Mean nearest-neighbour distance of InP (zinc blende) as a function of biaxial strain in the (110) plane

Calculations with GFN1-xTB in tblite 0.8.0 were used to find the biaxial strain in the (110) plane giving InP (zinc blende) a mean nearest-neighbour distance of 2.601 Å, within 0.001 Å. Runs were possible only at the following settings: -1.2, 0, +1.2 and +2.4 %.

The first run, at 0 %, gave 2.587 Å. The result up to this point was too low, and stretching a crystal usually moves its atoms apart. The search therefore went on with +2.4 %, which gave 2.600 Å. The value lay within the tolerance, which ended the search.